### Tuning the mean nearest-neighbour distance of CdAuSn2 (P-3m1) by biaxial strain in the (10-10) plane

Question: at which biaxial strain in the (10-10) plane does the mean nearest-neighbour distance of CdAuSn2 (P-3m1) reach 2.779 Å, within 0.003 Å? Calculations with PBEsol in SIESTA are used to answer it. Only the following settings can be checked: -3, -1.5, 0, +1.5 and +3 %.

First, at -1.5 %: 2.798 Å. The value so far is too high. Since stretching a crystal usually moves its atoms apart, the next run moves to -3 %, which gives 2.778 Å. That is within tolerance of the target, so the search stops here.